The task is to find the thickness of a film with (10-10) faces that gives AlAs (wurtzite) a minimum direct gap of 3.131 eV within 0.040 eV. Each run is an HSE06@PBE calculation in GPAW 26.7.0. The crystal structures were relaxed with PBE beforehand, and these calculations use those geometries. The set of possible settings is fixed: 3.5, 7, 10.5 and 14 Å.

Starting at 7 Å, the result is 2.399 eV.

The value is below the target. With a single point the direction is unknown, so I tried 3.5 Å next, which gives 3.111 eV. That meets the target within the tolerance, and the search ends there.